**Identifying a crystal with a given substitution energy among oxygen-doped crystals that contain nitrogen**

Among 16 oxygen-doped crystals that contain nitrogen, the crystal with a substitution energy of -1.661 eV, within 0.100 eV, was searched for by calculating candidates individually with PBEsol in Quantum ESPRESSO 7.5. Values of change in volume per atom for each candidate, taken from earlier calculations, are listed below.

```
candidate  crystal structure                                                             defect  change in volume (%)
WMo3N4                 P-6m2                                          O-doped, cell of 32 atoms                 0.488
V2N                    P-31m                                          O-doped, cell of 27 atoms                 0.180
GaInN2                  P3m1  O-doped, +1% biaxial strain in the (0001) plane, cell of 36 atoms                 0.469
Ge3N4                  I-43d                                          O-doped, cell of 28 atoms                 1.814
CrN                   I4/mmm                                          O-doped, cell of 32 atoms                 0.558
Zr5HfCN5                P3m1                                          O-doped, cell of 36 atoms                 0.071
Ti4NbN5                 C2/m                                          O-doped, cell of 30 atoms                 0.308
LaY2N3                 P-3m1                                          O-doped, cell of 24 atoms                -0.838
Y2Sc3N5                 Immm                                          O-doped, cell of 30 atoms                -0.364
MoN                   P6_3mc                                          O-doped, cell of 32 atoms                 0.164
NbMoCN                  P3m1                                          O-doped, cell of 36 atoms                -0.258
HfNbN2                 P-6m2                                          O-doped, cell of 36 atoms                 0.161
Sr2NCl                  R-3m  O-doped, +1% biaxial strain in the (0001) plane, cell of 28 atoms                -1.023
Zr3N2                   R-3c                                          O-doped, cell of 30 atoms                -0.088
Nb2CN                   Amm2                                          O-doped, cell of 24 atoms                 0.456
InN                 wurtzite                                          O-doped, cell of 36 atoms                 0.571
```

The selection relied on a trend seen in earlier results for oxygen-doped crystals that contain nitrogen, in which a larger change in volume per atom usually accompanies a higher substitution energy. O-doped Zr5HfCN5 was calculated first, with a substitution energy of -1.419 eV. Since the value was too high, O-doped Zr3N2 was calculated next, its change in volume per atom of -0.088 % being smaller. The result was -1.734 eV. This crystal thus satisfies the target of -1.661 eV and concludes the search.